To find which of 9 crystals of space group Cm reaches a volume per atom of 12.24 Å³ (within 0.60 Å³), I ran PBEsol in VASP 6.6.1 on one candidate after another.

The table below gives the known mean atomic mass of each candidate.

| candidate | mean atomic mass (u) |
|---|---|
| Zr2HfTi3N6 | 49.05 |
| Y3Sc3AlN7 | 37.62 |
| Al2InSbP2 | 58.75 |
| TaNbP4 | 66.29 |
| Al3Sb3As4P2 | 67.32 |
| Sc2Al3InCu3O12 | 31.82 |
| ScGa4InN6 | 43.56 |
| CrCdTe2 | 104.90 |
| Y2AlGaP4 | 49.80 |

In earlier results for crystals of space group Cm, the ones with a higher mean atomic mass mostly had a larger volume per atom, which is what I used here. I started with Al2InSbP2, which gives 24.62 Å³. This is too high, so a crystal with a lower mean atomic mass is next: Y3Sc3AlN7, with 37.62 u. It gives 12.23 Å³. This crystal is the one I was searching for.